Using SevenNet 0.13.0 with SevenNet-l3i5+D3(BJ), we locate the pressure at which Mg4CdO5 (Immm) reaches a lattice parameter c of 15.36 Å to within 0.01 Å. The available settings are limited to 0, 2, 4 and 8 GPa.

At 0 GPa, the first calculation yields 15.43 Å. We know that pressure usually shortens the lattice parameters. As the present value is too high, the search continues with 4 GPa and obtains 15.31 Å.

A straight line through the last two runs reaches the target at about 2.3 GPa. The nearest available setting is 2 GPa, which gives 15.36 Å. This lies within the tolerance of the target, and the search ends here.

We summarize all of these runs in the table below, listed in the order in which they ran.

| pressure (GPa) | c (Å) |
|---|---|
| 0 | 15.43 |
| 4 | 15.31 |
| 2 | 15.36 |